Looking among crystals that contain caesium for one with the wanted mean nearest-neighbour distance

The task is to pick out, from 13 crystals that contain caesium, a crystal whose mean nearest-neighbour distance is 3.29 Å within 0.05 Å. Each candidate is calculated in turn with CHGNet 0.3.0, using the chgnet package.

The table below gives the known mean atomic mass of each candidate.

| candidate | mean atomic mass (u) |
|---|---|
| Cs2KInF6 (Fm-3m) | 53 |
| CsCl (rock salt) | 84 |
| CsGaRe2O6 (P4/mmm) | 67 |
| Cs2AgSbF6 (Fm-3m) | 61 |
| Cs2NaInF6 (Fm-3m) | 52 |
| Cs2KScI6 (Fm-3m) | 111 |
| CsK2ScV2O8 (P-3m1) | 35 |
| CsGaTc2O6 (P4/mmm) | 49 |
| Cs2PtI6 (Fm-3m) | 136 |
| Cs2LiLaCl6 (P4/mmm) | 62 |
| CsO (Immm) | 74 |
| Cs2KInI6 (Fm-3m) | 118 |
| Cs2LiInF6 (Fm-3m) | 50 |

Among crystals that contain caesium, a higher mean atomic mass has mostly gone with a larger mean nearest-neighbour distance in earlier results. That helped decide which candidate to try. The first calculation, for CsGaTc2O6, gave 2.00 Å. Since the result is below the target, I moved to a higher mean atomic mass and took Cs2KInI6 (118 u), which gave 3.30 Å. Since that is close enough to 3.29 Å, this crystal is the one the search was meant to find, and the search ends after two runs.